The aim is to find the pressure at which ZrTiGe2O6 (P4/mmm) has a density of 4.870 g/cm³, within 0.010 g/cm³. The density is calculated with PBE in Quantum ESPRESSO 7.5. Calculations are available only at 0, 2, 4, 6 and 8 GPa.

The first run, at 4 GPa, gives 4.981 g/cm³.

The value so far is too high. Since pressure raises the density, the next setting is 2 GPa, which gives 4.925 g/cm³.

A straight line through the two latest runs meets the target at roughly 0.0 GPa. The next run is therefore at 0 GPa, the nearest available setting, giving 4.866 g/cm³.

This meets the target of 4.870 g/cm³ within the tolerance, and no further runs are needed.